## Finding the right biaxial strain in the (010) plane for the strain normal to the plane of SiGe3O8 (C2)

Our aim was to tune the biaxial strain in the (010) plane until the strain normal to the plane of SiGe3O8 (C2) came within 0.07 % of −0.37 %. All runs were done in VASP with PBE. The calculations could be done at -1.6, -0.8, +0.8 and +1.6 % only.

We started at −1.6 % and got 0.67 %. So far the value is too high. We know that a crystal that is stretched in a plane usually gets thinner across it, so the next step was +0.8 %, which gave −0.36 %. That lies within the tolerance of the target, so no more runs are needed.